# Sc3In5N8 (Cmm2) with the biaxial strain in the (010) plane varied to match a required density

Task: find the biaxial strain in the (010) plane that gave Sc3In5N8 (Cmm2) a density of 5.614 g/cm³, to within 0.006 g/cm³. The calculations were done with CHGNet 0.3.0+D3(BJ) in the chgnet package. Calculations were limited to the settings -1.5, -0.75, 0, +0.75 and +1.5 %.

We began at 0 % and obtained 5.582 g/cm³. Given a value that was too low, and given that stretching a crystal usually lowers its density, the search moved to -0.75 %. The calculation returned 5.613 g/cm³. The result was close enough to 5.614 g/cm³, within the tolerance, and the search stopped here.